Which share of Nb replaced by Sn gives NbC (rock salt) the wanted lattice parameter a

This search looks for the share of Nb replaced by Sn at which the lattice parameter a of NbC (rock salt) comes to 4.4836 Å, within 0.0040 Å, using PBE in VASP. Only the settings 0, 6.25, 12.5 and 25 % are available for runs.

The search begins at 12.5 %, with a result of 4.5169 Å. This is too high, and one run does not show which way to move, so the second run goes to 6.25 %. It gives 4.5019 Å. The direction is right, the step too small. A run further on, at 0 %, yields 4.4829 Å. The result matches the target of 4.4836 Å within the tolerance, and the search stops after three runs.